The band gap of ZrSiC2 (R3m) depends on the biaxial strain in the (0001) plane. The aim is a value of 1.09 eV, within 0.01 eV. The runs use PBE in GPAW 26.7.0. Calculations are available only at 0, +1.5, +3 and +4.5 %.

A first calculation at 0 % yields 1.01 eV. The first run used an extreme setting. Its value was too low. Only settings on one side remain. The next run uses +1.5 %. It gives 1.09 eV. The result matches the target of 1.09 eV within the tolerance. No further run is needed.